## Pressure and the Fermi velocity of HfNbN2 (P-6m2)

In this example, runs with PBEsol in SIESTA 5.4.2 are made at different settings of pressure until the Fermi velocity of HfNbN2 (P-6m2) lies within 0.010 ×10⁵ m/s of 4.946 ×10⁵ m/s. Runs can be carried out at 0, 5, 10 and 15 GPa, and at no other setting.

The first run, at 0 GPa, gives 4.730 ×10⁵ m/s. An extreme setting was used first, and the value it produced is below the target. Because no setting lies further out, the search proceeds inward to 5 GPa, which gives 4.810 ×10⁵ m/s. From a linear estimate based on the last two runs, the target should be reached at roughly 13.5 GPa. The nearest available setting is 15 GPa, so the next run is made there. It gives 4.952 ×10⁵ m/s. The target is reached within the tolerance after three runs, and the search ends here.